### Finding the right biaxial strain in the (001) plane for the minimum direct gap of KNbO3 (cubic perovskite)

The minimum direct gap of KNbO3 (cubic perovskite) should come to 3.17 eV, within 0.01 eV. The question is which biaxial strain in the (001) plane achieves this, and G0W0@LDA calculations in ABINIT 10.8.3 settle it. These calculations start from structures relaxed with PBEsol. The calculations could be run only at -2, -1, 0, +1 and +2 %.

The search begins at 0 %, which gives 3.32 eV. The result lies above the target. A second run, at -1 %, is needed to find the direction. It yields 3.36 eV. The last step went the wrong way. So the next run is at +1 %, on the other side. It gives 3.26 eV. A linear estimate from the last two runs puts the target near +2.8 %. We run at +2 %, the nearest setting. The result is 3.18 eV. It lies within the tolerance of the target. No further run is needed.